Among 10 crystals that contain niobium, we look for a density of 7.32 g/cm³, within 0.10 g/cm³. One candidate at a time, PBEsol calculations in Quantum ESPRESSO 7.5 give the density. Below, each candidate comes with its known mean atomic mass.

| candidate | structure | mean atomic mass (u) |
|---|---|---|
| TiNbV2S8 | Pm | 42 |
| NbCrB7C | Pm | 23 |
| Sr2TiNbO6 | Fm-3m | 41 |
| NbAlPb2O6 | Pmm2 | 63 |
| TiNb2VSe8 | C2/m | 76 |
| TaNb5N10 | Cm | 49 |
| Li2NbSbO6 | R-3 | 32 |
| TaNbIn2O8 | P2 | 53 |
| TaNb2P3 | P-3m1 | 77 |
| Nb3Al | Fm-3m | 76 |

Earlier results for crystals that contain niobium suggest a rule of thumb. If the mean atomic mass is higher, the density is mostly higher as well, and this steers the search.

We start with Sr2TiNbO6, which gives 5.52 g/cm³.

The value falls short, and NbAlPb2O6 (mean atomic mass 63 u, which is higher) comes next, giving 8.59 g/cm³.

Fitting a straight line to the last two results gives about 54 u for the mean atomic mass. The closest candidate left is TaNbIn2O8 (53 u), which yields 7.27 g/cm³.

The search therefore ends with this crystal as the one we are looking for.